The task in this exercise is to find the biaxial strain in the (001) plane that brings the band gap of ZnGa4CdO8 (C2/m) to 0.67 eV, to within 0.01 eV, using PBE+D3(BJ) as implemented in CP2K. These values were computed on structures relaxed beforehand with PBE. Calculations are available only at the following settings: -1, -0.5, 0, +0.5 and +1 %.

We begin at 0 % and obtain 0.72 eV.

Because the result is too high and one run gives no direction, we add a run at +1 %, which yields 0.66 eV.

With this result inside the tolerance, the search ends after two runs.